# Hunting through crystals that contain cadmium for a target maximum zone-centre phonon frequency without LO shift

Using PBEsol in the unnamed plane-wave code, I searched 12 crystals that contain cadmium for a maximum zone-centre phonon frequency without LO shift of 288.6 cm⁻¹, within 10.0 cm⁻¹, one calculation at a time. For each candidate, the bulk modulus is known from earlier calculations. Here are the values.

| candidate | bulk modulus (GPa) |
|---|---|
| Cd5HgTe6 (P3m1) | 41 |
| CdAg2SiS4 (I-42m) | 69 |
| Cd3Hg2Te5 (R3m) | 42 |
| CdS (wurtzite) | 61 |
| Mg2ZnCd2S5 (Imm2) | 63 |
| Mn3CdGe2 (P6/mmm) | 109 |
| Mg2ZnCdSe4 (P3m1) | 52 |
| Cd2AsH (P4/mmm) | 70 |
| CdSn4Te5 (I4) | 48 |
| Cd2SiSnP4 (I-4) | 73 |
| CdSn5S6 (C2/m) | 59 |
| Cd3Hg2SeS4 (I-4m2) | 59 |

Earlier results for crystals that contain cadmium show that those with a higher bulk modulus mostly have a higher maximum zone-centre phonon frequency without LO shift, and I used this to guide my choice.

The first candidate is Cd3Hg2Te5, and its maximum zone-centre phonon frequency without LO shift comes out as 153.6 cm⁻¹. The value is too low, so the next candidate has a higher bulk modulus: CdSn5S6, at 59 GPa, giving 228.3 cm⁻¹. A straight line through the last two results puts the target at a bulk modulus of about 73 GPa. Of the remaining candidates, Cd2SiSnP4 comes nearest (73 GPa), and it gives 452.7 cm⁻¹. By a straight line through the last two points, the target should lie at a bulk modulus near 63 GPa. I chose Mg2ZnCd2S5 (63 GPa) and got 394.6 cm⁻¹. Since the value is too high, I chose CdS, with a bulk modulus of 61 GPa, which is lower. The result is 295.2 cm⁻¹. This is the crystal I was looking for, and the search ends after five runs.